For ZrTaSi4 (F222), which strain along [001] under uniaxial stress gives a density of 6.76 g/cm³? A result within 0.01 g/cm³ counts. We find out with PBE in CP2K 2026.2. Pick from 0, +1, +2 and +3 %. Those are the only settings we can run.

The first try is at 0 %, and it gives 6.84 g/cm³.

With the value too high, we look to what we know: stretching a crystal usually lowers its density. This points to +1 %, which gives 6.80 g/cm³.

From the last two runs, a linear estimate puts the target at about +2.0 %. We take +2 %, the closest available. It gives 6.76 g/cm³.

That falls within the tolerance. We are done after three runs.